# Selecting one of the crystals that contain calcium by its formation energy

The formation energy is to be calculated with LDA in SIESTA, one crystal at a time, until one of 10 crystals that contain calcium is found with a value of -1.6302 eV/atom, within 0.0900 eV/atom.

Earlier calculations give the mean nearest-neighbour distance for every candidate, as the following table shows.

| candidate | mean nearest-neighbour distance (Å) |
|---|---|
| Ca4SiI4 (P-43m) | 2.9996 |
| CaZn4Cu (Cmmm) | 2.5757 |
| SrCaAsI (Pmm2) | 2.8708 |
| Ba3CaTa2O9 (P-3m1) | 2.1586 |
| CaPtO3 (Cmcm) | 2.0577 |
| CaAg2GeO4 (I-42m) | 1.9562 |
| Ca2AsI (P3m1) | 2.9115 |
| SrCaPI (Pmm2) | 2.8199 |
| CaPb2Bi2 (P-3m1) | 3.2191 |
| CaSnO2 (Pmma) | 2.2395 |

In earlier results for crystals that contain calcium, those with a larger mean nearest-neighbour distance mostly also had a higher formation energy. This trend is used to decide which candidate to try next.

Starting with CaPb2Bi2, the calculated formation energy is -0.2496 eV/atom. The value is too high. We move to a smaller mean nearest-neighbour distance and take SrCaPI (2.8199 Å), which gives -1.2827 eV/atom. Assuming a linear relation through the last two results, the target corresponds to a mean nearest-neighbour distance of about 2.6856 Å. The remaining candidate closest to this is CaZn4Cu, with a mean nearest-neighbour distance of 2.5757 Å, and it yields -0.2309 eV/atom. This runs against the rule of thumb: the result for CaZn4Cu lies further from the target. The mean nearest-neighbour distance is therefore not the only thing that matters, and the search proceeds. Since the value is too high, the next crystal should have a smaller mean nearest-neighbour distance. The choice is CaAg2GeO4, at 1.9562 Å, and it yields -1.6041 eV/atom. With this the search is complete. This crystal meets the target of -1.6302 eV/atom within the tolerance.